The question is which of 14 crystals that contain hafnium has a Debye temperature of 177.8 K, within 10.0 K. We calculate the Debye temperature one candidate at a time with PET-OMat-S in UPET.

For each candidate, the mean nearest-neighbour distance from earlier calculations is listed below.

```
candidate,mean nearest-neighbour distance (Å)
Zr2Hf2CN3 (R3m),2.2755
Li2HfMoO6 (R3),1.9588
ZrHfN2 (I4_1/amd),2.2533
ZrHfTi3MoN6 (Cm),2.1283
Hf2Nb4C3 (C2/m),2.2123
HfTiSi2Ge2 (C2),2.6387
HfTiSi2Ge2 (P2),2.6190
ZrHf3Ti2N6 (C2/m),2.2064
Hf3Ti2CrN6 (Pm),2.1516
Hf2TiCN2 (P3m1),2.2144
Hf3Ti3Al6C10 (P-3m1),2.0970
Hf2TiMo (Heusler),2.9105
HfTiVN3 (P-3m1),2.1441
Hf3Ni4Si (Pm),2.5068
```

For crystals that contain hafnium, earlier results point to a trend: as the mean nearest-neighbour distance goes up, the Debye temperature mostly goes down. So a larger mean nearest-neighbour distance suggests a lower Debye temperature, and we pick accordingly.

The first candidate is HfTiSi2Ge2 (C2), and its Debye temperature comes out at 442.2 K. Too high. Next is Hf2TiMo, whose mean nearest-neighbour distance is larger at 2.9105 Å, and it gives 177.9 K. That matches the target of 177.8 K, and the search ends with this crystal.